Search over strain along [100] under uniaxial stress for NaYC2O6 (C2), target band gap 4.552 eV within 0.004 eV, using PBE in SIESTA 5.4.2. Settings other than -1.6, -0.8, 0, +0.8 and +1.6 % cannot be run.

Run 1, at 0 %, gives 4.584 eV. Too high. A second run at -0.8 % shows which way to go. It gives 4.604 eV.

By a linear estimate the target lies at about +1.28 %. Next run at +1.6 %, the nearest setting: 4.545 eV. Target between 0 % and +1.6 %, so a run at +0.8 %: 4.564 eV. The search ends with no setting in tolerance. The results for the neighbouring settings +0.8 % and +1.6 % bracket the target of 4.552 eV. +1.6 % comes closest, at 4.545 eV. Interpolating linearly between them gives about +1.31 %.

Each run made so far appears below, in the order it was made.

```
strain (%)  band gap (eV)
0                   4.584
-0.8                4.604
1.6                 4.545
0.8                 4.564
```